This section searches 10 crystals that contain tin for one with a volume per atom of 25.8 Å³ within 0.9 Å³. Each candidate's volume per atom is calculated in turn with PBEsol, using the unnamed plane-wave code. The table below lists the known mean atomic mass of each candidate.

| candidate | mean atomic mass (u) |
|---|---|
| Si2SnTe8C (P3m1) | 101 |
| Mg2Sn (antifluorite) | 56 |
| Ti2GeSnO6 (P4/mmm) | 38 |
| SnPb3S4 (Cmmm) | 109 |
| GeSn2Te3Se (Cm) | 110 |
| GeSn3Pb4 (Cm) | 157 |
| KLaSn2O6 (P4/mmm) | 51 |
| GeSn2Te4 (C2/m) | 117 |
| Fe2RuSn3 (Imma) | 95 |
| NiAu5Sn6 (R-3) | 146 |

In earlier work on crystals that contain tin, those with a higher mean atomic mass were mostly found to have a larger volume per atom. Candidates are picked with this in mind.

Starting with GeSn2Te3Se gives a volume per atom of 29.2 Å³. Since the result is above the target, Si2SnTe8C is chosen next for its lower mean atomic mass of 101 u. Its result is 52.8 Å³. The result for Si2SnTe8C moved away from the target, against the rule of thumb, so the mean atomic mass is evidently not the only factor. The search continues. With the value above the target, a candidate with a lower mean atomic mass is needed, and Ti2GeSnO6 (38 u) gives 11.6 Å³. Drawing a straight line through the two latest results gives a mean atomic mass of about 60 u. Mg2Sn, with 56 u, is the nearest of those remaining and gives 25.6 Å³. The result is within tolerance of the target, which identifies this as the crystal sought.